The shear modulus across crystals of space group Pm and how to hit a target

Which of 9 crystals of space group Pm has a shear modulus of 73.0 GPa, within 2.0 GPa? We calculate the shear modulus for one candidate at a time with PBE in Quantum ESPRESSO 7.5. Each candidate's volume per atom has been calculated before, and the values are gathered here.

| candidate | volume per atom (Å³) |
|---|---|
| MgZn2CdO4 | 13.360 |
| Al2Ga2Sb2AsP | 25.978 |
| ScAl2InN4 | 12.889 |
| SrPbS2O6 | 15.047 |
| AlGaIn2N4 | 13.482 |
| Al2GaInN4 | 12.144 |
| BaTiSO2 | 18.551 |
| Al2AsP | 22.162 |
| KNaH2S2 | 21.392 |

Earlier results for crystals of space group Pm show that those with a larger volume per atom mostly have a lower shear modulus, which helps guide the choice here.

Our first calculation, for MgZn2CdO4, yields 33.8 GPa. The value falls short, so we move to Al2GaInN4, with a smaller volume per atom of 12.144 Å³, and obtain 92.8 GPa. A linear estimate through the two most recent results gives a volume per atom of about 12.552 Å³. Of the candidates still available, ScAl2InN4 lies nearest at 12.889 Å³, and its result is 74.0 GPa. This crystal fits the target of 73.0 GPa, which ends the search.